### Target longitudinal speed of sound for ZnS (zinc blende): search over pressure

The search looks for the pressure that brings the longitudinal speed of sound of ZnS (zinc blende) to 5.82 km/s within 0.02 km/s, using PBEsol calculations in Quantum ESPRESSO 7.5. Calculations can be run at 0, 2.5, 5, 7.5 and 10 GPa and at no other settings.

A first run at 0 GPa yields 5.46 km/s. The first run was made at an end of the range, and its value falls short of the target. This leaves settings on one side only, and 5 GPa, run next, gives 5.72 km/s.

Drawing a straight line through the last two runs puts the target at about 6.9 GPa. The run at 7.5 GPa, nearest to it, gives 5.83 km/s. That is close enough to 5.82 km/s, and no further runs are made.

The complete list of runs, in chronological order, is as follows.

| pressure (GPa) | longitudinal speed of sound (km/s) |
|---|---|
| 0 | 5.46 |
| 5 | 5.72 |
| 7.5 | 5.83 |